# Finding the strain along [0001] under uniaxial stress that gives Hg5Se4S (R3m) a chosen uniaxial stress

In this search, the setting that changes is the strain along [0001] under uniaxial stress, and the goal is a uniaxial stress of -0.6 GPa for Hg5Se4S (R3m), within 0.1 GPa. All runs use Stillinger-Weber in LAMMPS. Only the following settings can be computed: -2, -1, +1 and +2 %.

We begin at +1 %, which gives 0.6 GPa. With the current result too high, physics offers a clear hint: more stretching needs more tensile stress. Following that hint, the search moves to -1 %, which gives -0.6 GPa. With this, the target of -0.6 GPa is met within the tolerance, and no further runs are needed.